### Search over strain along [11-20] under uniaxial stress for a given volume per atom in AlGaCu2O4 (P-3m1)

For AlGaCu2O4 (P-3m1), the strain along [11-20] under uniaxial stress that gives a volume per atom of 10.85 Å³, within 0.01 Å³, is sought here with SevenNet-0 in SevenNet 0.13.0. Calculations can be carried out only at the following settings: -1, -0.5, 0, +0.5 and +1 %.

The first run, at 0 %, gives 10.79 Å³. At this stage the value is too low. Given that stretching a crystal usually gives it more volume, +1 % is the setting to try next, and it gives 10.85 Å³. This is within the tolerance of the target, and the search ends.